The aim is to find, among 12 crystals that contain zirconium, one with a band gap of 2.24 eV to within 0.20 eV. Each candidate was calculated in turn with PBEsol in CP2K. Relaxation of the structures had been done with r2SCAN ahead of these runs. Known values of the mean atomic mass for the candidates are as follows.

| candidate | mean atomic mass (u) |
|---|---|
| Zr2Sb (I4/mmm) | 101.4 |
| ZrSi (Pnma) | 59.7 |
| ZrHfO4 (I4_1/amd) | 55.6 |
| BaZrAl2O6 (R32) | 37.9 |
| Ba4Zr2HfTiO12 (I4/mmm) | 57.5 |
| ZrHfSnS6 (P3m1) | 64.5 |
| Zr3Hf3S2N6O (Cm) | 64.9 |
| ZrSi3O8 (P3m1) | 25.3 |
| ZrPbBi2O6 (Pmm2) | 81.2 |
| BaSrZrSnO6 (F-43m) | 53.1 |
| ZrO2 (Pca2_1) | 41.1 |
| ZrCu2Si2 (I4/mmm) | 54.9 |

Earlier results for crystals that contain zirconium suggest that the band gap is mostly smaller where the mean atomic mass is higher, and the search uses this as a guide.

Starting with Zr3Hf3S2N6O, we obtain 1.20 eV. Since the value falls short, we chose BaSrZrSnO6, with a lower mean atomic mass of 53.1 u, and obtained 4.13 eV. Linearly, the target should lie at a mean atomic mass of about 60.7 u. The nearest remaining crystal is ZrSi (59.7 u), which gives 0.00 eV. From the last two runs, a linear estimate points to a mean atomic mass of about 56.1 u. ZrHfO4, with 55.6 u, is closest among the rest and yields 3.55 eV. The value is too high, so the next candidate, Ba4Zr2HfTiO12, has a higher mean atomic mass (57.5 u). It yields 2.37 eV. So this is the one, and the search is complete after five runs.